Band gap of crystals of space group P3_121: screening for a target value

Task: among 8 crystals of space group P3_121, find one with a band gap of 6.20 eV ± 0.20 eV. Candidates are calculated one by one with PBEsol in GPAW. Prior to these calculations, all structures had been relaxed with PBE.

Candidates and their mean atomic masses, known in advance:

```
candidate  mean atomic mass (u)
GeO2                       34.9
HgS                       116.3
GaAsO4                     34.8
BeF2                       15.7
SiO2                       20.0
SnO2                       50.2
BeH2                        3.7
BeCl2                      26.6
```

The selection was guided by earlier results for crystals of space group P3_121, according to which those with a higher mean atomic mass mostly have a smaller band gap. First run, GaAsO4: band gap 3.05 eV. Too low. Next is BeH2, whose mean atomic mass is lower (3.7 u). Result: 7.08 eV. Linear estimate: mean atomic mass about 10.5 u. The closest remaining candidate is BeF2, at 15.7 u. Result: 8.09 eV. The result for BeF2 moved away from the target, against the rule of thumb. The mean atomic mass is therefore not all that counts. The search is continued. To bring the value down, BeCl2 is calculated (mean atomic mass 26.6 u, higher): 6.22 eV. The crystal sought is therefore this one. No further candidates were examined.